**Which of the crystals of space group R-3m has the required net spin moment per atom**

In this exercise, the net spin moment per atom of 12 crystals of space group R-3m is calculated candidate by candidate with PBE in GPAW, until one is found at 0.446 μB within 0.060 μB. The structures on which these results rest had been relaxed with PBEsol beforehand.

The table below lists the density of states near the Fermi level of the candidates, as obtained in earlier calculations.

| candidate | DOS within 0.2 eV of the Fermi level (states/eV per atom) |
|---|---|
| TiOF | 0.71 |
| GaCo | 0.75 |
| CoNiO2 | 0.58 |
| FePt | 0.74 |
| Fe2SO | 1.03 |
| NiCu | 0.84 |
| CoCu | 0.92 |
| FeNi | 0.90 |
| CoRu | 1.36 |
| TaCrC2 | 0.51 |
| CoPt | 1.01 |
| Co3Sn2Se2 | 0.53 |

Earlier results for crystals of space group R-3m show that those with a higher density of states near the Fermi level mostly have a larger net spin moment per atom as well. This guides the choice of the next candidate.

The search starts at FePt, whose calculated net spin moment per atom is 1.565 μB.

Since the value is too high, the next candidate should have a lower density of states near the Fermi level. We choose TaCrC2 (0.51 states/eV per atom), which gives 0.411 μB.

The result matches the target of 0.446 μB within the tolerance, so this is the crystal we were looking for.